### Steering the lattice parameter c of Au3Pd3Sn2 (Pmm2) with the pressure

At what pressure does the lattice parameter c of Au3Pd3Sn2 (Pmm2) reach 4.861 Å, within 0.007 Å? Calculations with PBEsol in VASP answer the question. Runs were possible at a fixed set of values, namely 0, 4, 8 and 12 GPa.

We start at 0 GPa. The result is 4.958 Å.

The result is too high. Basic physics says that pressure usually shortens the lattice parameters. This makes 8 GPa the sensible next setting. It returns 4.881 Å.

The value moved toward the target but did not reach it. The next run, at 12 GPa, goes further. It gives 4.848 Å.

Here the search comes up empty. The target of 4.861 Å falls between the results of the neighbouring settings 8 GPa and 12 GPa. Neither one is close enough. 12 GPa comes nearest, with 4.848 Å. Interpolating in a straight line suggests the target would be reached at about 10.4 GPa.

Here are all the runs, in the order they were carried out.

```
pressure (GPa)  c (Å)
0               4.958
8               4.881
12              4.848
```